Calculations with PET-OMat-S in UPET 0.3.1 are used to find the biaxial strain in the (100) plane at which the mean nearest-neighbour distance of LiBeAs (P4/nmm) is 2.451 Å, within 0.005 Å. Calculations can be carried out only at -3, -1.5, 0, +1.5 and +3 %.

The initial run is made at 0 % and yields 2.435 Å.

The current value is too low. It is known that stretching a crystal usually moves its atoms apart. The search therefore moves to +1.5 %, which yields 2.450 Å.

The result is within the tolerance, so the search is complete after two runs.